**Finding the strain along [001] under uniaxial stress that gives ZrNbPb2O6 (P4/mmm) its wanted volume per atom**

This search targets a volume per atom of 14.177 Å³, within 0.020 Å³, for ZrNbPb2O6 (P4/mmm). The variable is the strain along [001] under uniaxial stress, and TPSS calculations in VASP 6.6.1 supply each value. Only the settings 0, +1, +2 and +3 % enter the calculations, so the answer must come from among them.

At 0 %, the first calculation yields 14.064 Å³. The current result is too low, and stretching a crystal usually gives it more volume. The next run therefore uses +1 % and yields 14.141 Å³. The last step goes the right way but not far enough, so the next run moves further, to +2 %, and gives 14.219 Å³. No available setting meets the target. The target of 14.177 Å³ lies between the results for +1 % and +2 %, which are neighbours, and +1 % comes closest with 14.141 Å³. Linear interpolation between them places the target near +1.5 %.